**Screening of crystals of space group Pm by volume per atom**

Among 9 crystals of space group Pm, a crystal with a volume per atom within 0.500 Å³ of 31.254 Å³ is sought. Each candidate is calculated in turn with MACE-MPA-0, using MACE 0.3.16. The following table lists the mean atomic mass of each candidate, which is already available.

```
candidate      mean atomic mass (u)
Ge2TeS                        76.23
Al2GaInP3N                    43.18
Zn2CdCuO4                     46.34
Mg6ScAl2GaO12                 23.02
BaZrAl4Si3Ge                  49.34
WGeO5                         48.07
Al4SbPN2                      36.08
GaInTeS                       86.05
CoNiPd2Si4                    55.35
```

For crystals of space group Pm, earlier results indicate that the volume per atom is mostly larger where the mean atomic mass is higher. The choice of candidates follows this.

For the first candidate, BaZrAl4Si3Ge, the volume per atom comes out as 21.176 Å³. Being below the target, this calls for a higher mean atomic mass. Ge2TeS, at 76.23 u, gives 25.210 Å³. The value is too low, so we turn to GaInTeS, whose mean atomic mass is higher at 86.05 u. Its result is 30.978 Å³. With a result inside the tolerance, this is the crystal sought, found after three runs.